**A crystal with the chosen electron affinity among single layers**

Among 9 single layers, which one reaches an electron affinity of 3.38 eV, to within 0.05 eV? Candidates are calculated one by one with PBE+D3(BJ) in VASP 6.6.1.

The band gap of each candidate is known from earlier calculations and is listed below.

```
candidate,band gap (eV)
MgSbSe3,1.05
AuBr,1.95
Mg2Br3Cl,4.92
HfIN,0.97
BiSb7Te12,0.79
CuCl,2.57
AlAgCl4,3.19
W3MoS8,1.83
Ge3SnC4,1.93
```

The choice is guided by earlier results for single layers. In these, crystals with a larger band gap mostly have a smaller electron affinity.

1. The first candidate is AlAgCl4, and its electron affinity comes out as 3.17 eV.
2. The value falls short, so I move to AuBr, where the band gap is smaller (1.95 eV). It gives 3.40 eV.

The search is complete after two runs, since this crystal is the one that was looked for.